I wanted to find the biaxial strain in the (0001) plane at which Sc3In2N5 (R-3m) has a band gap of 1.073 eV (tolerance 0.010 eV), so I ran CP2K with PBEsol at several settings. I should mention that the geometries were relaxed beforehand with PBE. Of all the settings, only -1.5, -0.75, 0, +0.75 and +1.5 % are open to me for runs.

The first calculation was at +1.5 %. It came out at 1.206 eV. The value from my first run was too high, and that run had used the last setting available in that direction. That left one side only, so I tried 0 % and got 1.131 eV.

Following a straight line through the last two results, I expected the target near -1.16 %. So I tried -1.5 %, the nearest setting, and got 1.006 eV. A straight line through the last two runs reaches the target at about -0.70 %. The nearest setting I could use was -0.75 %, and it gave 1.071 eV. This is close enough to 1.073 eV, and the search ended with that run.

Here is the full list of runs, in the order I ran them.

| strain (%) | band gap (eV) |
|---|---|
| 1.5 | 1.206 |
| 0 | 1.131 |
| -1.5 | 1.006 |
| -0.75 | 1.071 |